For LiZr (P4/nmm), the aim is to find the thickness of a film with (100) faces at which the work function comes to 3.33 eV, within 0.01 eV, using PBEsol calculations in Quantum ESPRESSO 7.5. Within this work, runs are possible at 4.5, 6, 7.5 and 9 Å and at no other settings.

A first run is made at 9 Å and gives 3.08 eV. Because the opening run already used the outermost setting and came out too low, the search could move in one direction only. The next run used 6 Å, with the result 3.13 eV. Since the last step did not go far enough, 4.5 Å comes next, giving 3.33 eV. With this value inside the tolerance, the search is complete after three runs.